Reaching a set mean nearest-neighbour distance in KPb2 (cubic Laves) by adjusting the share of Pb replaced by P

At which share of Pb replaced by P does the mean nearest-neighbour distance of KPb2 (cubic Laves) come to 3.5855 Å, within 0.0300 Å? Calculations with PBE in Quantum ESPRESSO 7.5 answer this. Results are available for 0, 25, 50, 75 and 100 %, and nowhere in between.

The search opens with a run at 100 %, which gives 2.9493 Å. Starting from an end of the range produced a value that was too low, so all remaining candidates lie on one side. Next in line is 50 %, with a result of 3.2056 Å.

Since the direction was right but the step too small, 0 % comes next, with 3.5948 Å. That is within the tolerance. The setting sought is 0 %, with 3.5948 Å, found after three runs. By interpolation, the setting for exactly 3.5855 Å is about 1.2 %.